Matching a target minimum optical phonon frequency within crystals that contain aluminium

Which of 10 crystals that contain aluminium has a minimum optical phonon frequency of 170.5 cm⁻¹, within 3.0 cm⁻¹? The minimum optical phonon frequency is calculated with HSE06 in the unnamed code, one candidate at a time.

For all candidates the mean atomic mass is known in advance:

| candidate | mean atomic mass (u) |
|---|---|
| Al2CuPt3 (P4/mmm) | 117.1 |
| NbAl5Rh4 (P4/mmm) | 63.9 |
| AlAuTe2 (I-42d) | 119.8 |
| Al3Rh2 (P-3m1) | 57.4 |
| Al2NiCu (Heusler) | 44.1 |
| AlRu3W2 (P4/mmm) | 116.3 |
| Al4Ni3Ag (Cmmm) | 49.0 |
| Ta2Al3Ni (P6_3/mmc) | 83.6 |
| MnAlCu2 (Heusler) | 52.3 |
| AlNi4Ge3 (Im-3m) | 60.0 |

For crystals that contain aluminium, earlier results suggest that a higher mean atomic mass usually comes with a lower minimum optical phonon frequency, so the choice follows that trend.

For AlRu3W2, chosen first, the result is 88.2 cm⁻¹.

The last value is too low. Choosing a lower mean atomic mass leads to Al3Rh2, with a mean atomic mass of 57.4 u, which gives 169.7 cm⁻¹.

Since this value is within the tolerance of the target, the crystal is the one sought, found after two runs.